The question is which biaxial strain in the (0001) plane brings the density of LuYN2 (P-3m1) to 8.9 g/cm³, within 0.1 g/cm³. Calculations with PET-MAD-S 1.6 in UPET 0.3.1 answer it. Runs are available only at -1.2, 0, +1.2 and +2.4 %.

Starting at 0 %, the calculation gives 8.7 g/cm³.

The last result was too low. Given that stretching a crystal usually lowers its density, -1.2 % is chosen next. It yields 8.9 g/cm³.

The result lies within tolerance. Total: two runs.